To find the biaxial strain in the (0001) plane at which the mean nearest-neighbour distance of CoCu (P3m1) comes to 2.499 Å within 0.002 Å, we ran MEAM calculations in LAMMPS 22 Jul 2025. Runs were only possible at -1, -0.5, 0, +0.5 and +1 %.

A first run was made at 0 % and gave 2.509 Å.

Because stretching a crystal usually moves its atoms apart and the last result was too high, the next setting followed directly: −0.5 %. Its run gave 2.500 Å.

That result met the target of 2.499 Å, and no further runs were made.